### Tuning the volume per atom of WMoO6 (P4cc) by biaxial strain in the (001) plane

Calculations with PBEsol in the unnamed plane-wave code are used to find the biaxial strain in the (001) plane that brings the volume per atom of WMoO6 (P4cc) to 13.00 Å³, within 0.02 Å³. Calculations can be done at -2.4, -1.6, -0.8 and 0 % and at no other setting.

At 0 %, the first run gives 13.47 Å³. It is known that stretching a crystal usually gives it more volume. With the current value too high, the search continues at -0.8 %, which yields 13.30 Å³.

The last two runs, joined by a straight line, point to about -2.21 %. At -2.4 %, the nearest setting available, the result is 12.99 Å³. With this value the target of 13.00 Å³ is met, and no further run is needed.